For HfCd2 (P6_3/mmc), the aim is a strain normal to the plane of 1.5 %, within 0.2 %. The biaxial strain in the (0001) plane is varied, and each setting is calculated with PBEsol in VASP. No settings other than -2, -1, +1 and +2 % can be run.

At +2 %, the first calculation gives -1.6 %.

So far the value is too low. The relevant fact is that a crystal that is stretched in a plane usually gets thinner across it. Accordingly, -1 % is tried next. Its result is 0.8 %.

A linear estimate from the last two results points to about -1.9 %. The closest setting that can be used is -2 %. It yields 1.5 %.

The target of 1.5 % is thus met within the tolerance. The search ends after three runs.

Table 1 gathers the runs described in this section. Each row corresponds to one run, in the order performed.

```
strain (%)	normal strain (%)
2	-1.6
-1	0.8
-2	1.5
```